To find out at which share of Mn replaced by Ni the maximum atomic spin moment of MnFe (CsCl type) equals 1.70 μB within 0.01 μB, a series of PBEsol runs was made in VASP. We only have calculations at 0, 6.25, 12.5 and 25 %, so those are the settings to choose from.

At 12.5 %, the first result is 1.77 μB. This is too high. A single run can't tell us which way to move, so the next run is at 25 %, giving 1.84 μB. The last step went the wrong way, so the next run is on the other side, at 6.25 %. It gives 1.70 μB. That counts as a match for the target, and the search ends here after three runs.

The table below lists every run from the text above, from first to last.

```json
[
  {"share replaced (%)": 12.5, "max. spin moment of an atom (μB)": 1.77},
  {"share replaced (%)": 25, "max. spin moment of an atom (μB)": 1.84},
  {"share replaced (%)": 6.25, "max. spin moment of an atom (μB)": 1.70}
]
```